Calculations with PET-OMAD-S, performed in UPET, are used to find the biaxial strain in the (0001) plane at which AlGa5In2N8 (P3m1) has a volume per atom of 11.974 Å³, allowing a deviation of 0.030 Å³. Calculations are available only at the settings -1.6, -0.8, 0, +0.8 and +1.6 %.

The first run, at 0 %, gives 12.261 Å³. The value so far is too high. Since stretching a crystal usually gives it more volume, the next run used -0.8 %, which gave 12.117 Å³. From the last two runs, a linear estimate puts the target at roughly -1.59 %. At -1.6 %, the nearest setting available, the result is 11.972 Å³. This is close enough to the target of 11.974 Å³, and the search stops.